# Picking a crystal by its minimum direct gap among crystals that contain antimony

We search 16 crystals that contain antimony for a minimum direct gap of 2.32 eV, within 0.10 eV, calculating one candidate after another with PBEsol in VASP 6.6.1. We used structures already relaxed with PBE and did not relax them again.

This table gives the known mean atomic mass for every candidate.

```
candidate,mean atomic mass (u)
Tl2BiSbTe4 (C2/m),156
Li3Sb (Fm-3m),36
Li2TaSbO6 (R-3),41
Sr4Sb2O (I4/mmm),87
KSbO3 (R-3),42
GaAlSb2 (Cm),85
Li4CuAgSb2 (R3m),55
Al5Sb2P3 (R3m),47
B2SbAs (P3m1),55
Au2BiSbS4 (Cc),107
Al2SbAs (R3m),63
Al3SbAs2 (I-4m2),59
Al6BiSb5 (P-4m2),82
Sr2TaSbO6 (I4/m),57
Sr4AlSbO8 (C2/m),45
AlGa2SbAs2 (Imm2),73
```

In earlier results for crystals that contain antimony, the minimum direct gap was mostly smaller where the mean atomic mass was higher. This tells us which candidate to try next. First up is Sr4Sb2O, which gives 1.06 eV. Too low. We move to a lower mean atomic mass and take Al5Sb2P3, with 47 u, which gives 0.38 eV. The result for Al5Sb2P3 moved away from the target, against the rule of thumb, so mean atomic mass is not all that counts. We continue. Since that is too low, we choose Li3Sb, with a lower mean atomic mass of 36 u, and obtain 2.27 eV. The search stops with this crystal, since it is the one we were looking for.